A target substitution energy among point defects in crystals that contain indium

Among 10 point defects in crystals that contain indium, we seek one with a substitution energy of 0.7 eV within 0.1 eV. The calculations use PET-OMat-S as implemented in UPET 0.3.1, one candidate at a time.

Earlier calculations give the change in volume per atom of each candidate, as listed below.

| candidate | crystal structure | defect | change in volume (%) |
|---|---|---|---|
| GaIn4Sb5 | R3m | Cd-doped, cell of 30 atoms | −0.4 |
| Al5In2As4P3 | R3m | S-doped, cell of 42 atoms | −0.2 |
| Ga5In2P7 | Imm2 | Cd-doped, cell of 28 atoms | −0.1 |
| ScInN2 | P-3m1 | Ge-doped, cell of 36 atoms | −1.2 |
| Al2GaInSb4 | Pm | Ge-doped, cell of 32 atoms | 0.6 |
| Al2GaInP4 | P-42m | Pb-doped, cell of 32 atoms | 0.7 |
| Sc3InN4 | I4/mmm | Si-doped, cell of 32 atoms | −2.4 |
| In | fcc | Zn-doped, cell of 27 atoms | −1.1 |
| InSb | wurtzite | Al-doped, cell of 36 atoms | −1.0 |
| InTe | rock salt | Se-doped, cell of 32 atoms | −1.0 |

In earlier results for point defects in crystals that contain indium, a larger change in volume per atom usually accompanies a higher substitution energy. Candidates are chosen with this in mind.

We compute Pb-doped Al2GaInP4 first and obtain 1.3 eV. This exceeds the target. The next candidate has a smaller change in volume per atom. We choose S-doped Al5In2As4P3, with −0.2 %, which yields −0.2 eV. Fitting a straight line to the last two results gives a change in volume per atom of about 0.3 %. Of the candidates left, Ge-doped Al2GaInSb4 lies closest with 0.6 %. The calculation returns 0.8 eV. The search is complete after three runs, as this crystal meets the target within the tolerance.